Calculations with PET-MAD-S 1.6 in UPET 0.3.1 are used to determine the biaxial strain in the (001) plane at which the density of TiSnPb2O6 (Fm-3m) equals 8.898 g/cm³, within a tolerance of 0.010 g/cm³. The setup permits calculations at -2.25, -1.5, -0.75 and 0 %, and no other values can be chosen.

At 0 %, the calculation yields 8.741 g/cm³. Because the current value is too low and stretching a crystal usually lowers its density, the setting is moved accordingly. The run at −0.75 % gives 8.822 g/cm³. A straight line through the last two runs reaches the target at about −1.45 %. The nearest available setting is −1.5 %, which gives 8.901 g/cm³. This meets the target: at −1.5 %, the value is 8.901 g/cm³.